**Screening crystals of four elements by Young's modulus**

I searched 10 crystals of four elements for a Young's modulus of 152 GPa, allowing 5 GPa. The calculations were made with SevenNet-0 in SevenNet, one candidate after another.

The table below lists the formation energy of each candidate, as known from earlier calculations.

```
candidate           formation energy (eV/atom)
Al4AgRhRu2 (R-3m)                       -0.639
TiNbInC (P6_3mc)                        -0.623
ScZnGaC2 (P-4m2)                         0.349
NiAu2Pd3Sn2 (Pmm2)                      -0.280
Ba2TiRuO6 (P4/mmm)                      -2.456
K2TaNbO6 (P4/mmm)                       -2.586
ZrHfIr6B (P4mm)                         -0.741
Ti3Co2PdGe3 (Amm2)                      -0.678
ZrHfCo4Si4 (C2/m)                       -0.812
AlGaSbP (Pm)                            -0.291
```

The search was guided by a trend seen in earlier results for crystals of four elements, namely that a higher formation energy mostly comes with a lower Young's modulus.

The first calculation, for K2TaNbO6, gave 266 GPa. The result being too high, the next candidate was ZrHfCo4Si4, which has a higher formation energy (-0.812 eV/atom). It gave 149 GPa. That result identifies the crystal I was looking for, and no further candidates were examined.